### The lattice parameter a of CaCuO2 (P4/mmm) as a function of pressure: work so far

At which pressure does CaCuO2 (P4/mmm) reach a lattice parameter a of 3.75 Å, within 0.01 Å? We settle this with PBE+D3 calculations done in Quantum ESPRESSO 7.5. Only the settings 0, 5, 10 and 20 GPa are available for runs.

The search begins at 0 GPa, with a result of 3.85 Å. Our current value was too high. Physics helps here: pressure usually shortens the lattice parameters. That fixes the side of the next setting, 5 GPa, and the run there gave 3.82 Å.

From a linear estimate through the last two points, the target lies near 16.7 GPa. We ran the closest available setting, 20 GPa, and obtained 3.75 Å. This result is inside the tolerance, so the search is complete.